For GaInSbP (P3m1), the biaxial strain in the (0001) plane is to be found at which the density comes to 5.222 g/cm³ ± 0.006 g/cm³. Each setting is calculated with r2SCAN+D3(BJ) in GPAW. The possible settings for a run are limited to -0.5, 0, +0.5 and +1 %, so the answer has to be found among these values.

Run 1 is made at +0.5 %. It gives 5.184 g/cm³. The present result is too low, and stretching a crystal usually lowers its density. This points to −0.5 % as the next setting. There the value comes out at 5.266 g/cm³. A straight line through the last two runs reaches the target at about +0.04 %. The nearest available setting is 0 %, which gives 5.225 g/cm³. This value satisfies the tolerance, so the protocol stops at this point.